We search 16 crystals with the zinc-blende structure for one with a minimum direct gap of 9.965 eV, within 0.300 eV, computing candidates one by one with G0W0@PBE in VASP 6.6.1. Before these calculations, the crystal structures were relaxed with PBE. The table below lists the mean atomic mass of each candidate, which is already known.

| candidate | mean atomic mass (u) |
|---|---|
| BeSe | 44 |
| MgTe | 76 |
| BN | 12 |
| CuBr | 72 |
| ScAs | 60 |
| MgO | 20 |
| BeO | 13 |
| CuCl | 49 |
| GaP | 50 |
| BAs | 43 |
| MgSe | 52 |
| ZnS | 49 |
| TlCl | 120 |
| CaS | 36 |
| AgI | 117 |
| BeTe | 68 |

Among crystals with the zinc-blende structure, a higher mean atomic mass has mostly gone with a smaller minimum direct gap in earlier results, and the search uses this as a guide.

For AgI, the first candidate, the result is 2.335 eV. Below target, so we choose a lower mean atomic mass. MgO (20 u) gives 5.585 eV. Too low. Moving to a lower mean atomic mass, we try BN (12 u) and get 10.976 eV. A straight line through the last two results puts the target at a mean atomic mass of about 14 u. Of the candidates left, BeO comes nearest with 13 u, and it gives 10.165 eV. BeO meets the target with 10.165 eV, after four runs.